This search aims to find the thickness of a film with (100) faces at which OsB2 (Pmmn) attains a density of states near the Fermi level of 0.32 states/eV per atom, to within 0.01 states/eV per atom, using PBEsol calculations in VASP. Because the runs could be performed only at 4.3, 5.7, 7.2 and 8.6 Å, the search for the wanted value is restricted to these settings.

A first calculation at 5.7 Å gives 0.34 states/eV per atom.

The result lies above the target, and with only one run the direction is unknown, so a second run follows at 7.2 Å, giving 0.32 states/eV per atom.

The value is therefore acceptable, and the search concludes after two runs in total.